I search for the share of In replaced by Al at which the lattice parameter b of In4BP5 (Cm) comes to 3.82 Å, accepting a deviation of 0.01 Å. Each run is a vdW-DF-C09 calculation in SIESTA 5.4.2. Runs are only possible at 0, 25, 50, 75 and 100 %.

My first calculation is at 25 %, and the result is 3.89 Å. Too high. I need a second run to see which way to move, and at 75 % I obtain 3.77 Å.

From the last two points, a straight line gives roughly 54 %. The closest setting I can use is 50 %, and it gives 3.83 Å. This is within the tolerance, so the search ends here after three runs.